A target pressure of 4 GPa for Nb (Pm-3m), within 2 GPa, is approached by varying the volume per atom, with each run computed using RPBE in the unnamed plane-wave code. Only the settings 18.053, 18.874, 19.695, 20.515, 21.336 and 22.977 Å³ were accessible to the calculations.

At 20.515 Å³, a value of 0 GPa is obtained.

Because a smaller volume means a higher pressure and the current value was too low, 18.874 Å³ was chosen for the next run, giving 12 GPa.

Linear estimation based on the last two runs gives a setting of about 19.97 Å³. The run at 19.695 Å³, the closest available, results in 5 GPa.

This result is within the tolerance, so the search was concluded.